Which of the crystals that contain tin has the wanted band gap

Among 10 crystals that contain tin, which one reaches a band gap of 5.11 eV, to within 0.10 eV? Candidates are calculated one by one with PW91 in FLEUR MaX-R8.1. The crystal structures had been relaxed with PBE before these calculations.

The candidates and their known mean atomic masses are:

<table>
<tr><th>candidate</th><th>mean atomic mass (u)</th></tr>
<tr><td>Li2SnF6 (P-31m)</td><td>27.40</td></tr>
<tr><td>Cs2SnCl6 (Fm-3m)</td><td>66.36</td></tr>
<tr><td>SnO2 (Pa-3)</td><td>50.24</td></tr>
<tr><td>Sr2SnPbO6 (Fm-3m)</td><td>59.71</td></tr>
<tr><td>Si2Sn (I-4m2)</td><td>58.29</td></tr>
<tr><td>Sn3PbS4 (R-3m)</td><td>86.45</td></tr>
<tr><td>Cu3PtSn4 (P2/m)</td><td>107.57</td></tr>
<tr><td>GeSn (zinc blende)</td><td>95.67</td></tr>
<tr><td>Ba2SrHf4SnO12 (I4/mmm)</td><td>69.35</td></tr>
<tr><td>SnSe2 (Fd-3m)</td><td>92.22</td></tr>
</table>

The choice is guided by earlier results for crystals that contain tin. In these, crystals with a higher mean atomic mass mostly have a smaller band gap.

Starting with Sn3PbS4, the band gap is 0.00 eV. Too low, so I pick SnO2, whose mean atomic mass is lower at 50.24 u. Its result is 0.57 eV. Since the value is too low, a lower mean atomic mass is needed. Li2SnF6 has 27.40 u and gives 5.05 eV. That matches the target of 5.11 eV, and the search stops after three runs.